For Cs2Pb2Br3Cl3 (R-3m), we look for the biaxial strain in the (0001) plane that brings the density to 4.20 g/cm³, within 0.01 g/cm³. Each run uses rev-vdW-DF2 in CP2K. Here the calculations cover -1, 0, +1 and +2 % and no other settings.

The first run, at 0 %, gives 4.26 g/cm³. Right now we are too high. Here the physics helps: stretching a crystal usually lowers its density. That points us to +2 %, which gives 4.20 g/cm³. That is within the tolerance, so we stop here after two runs.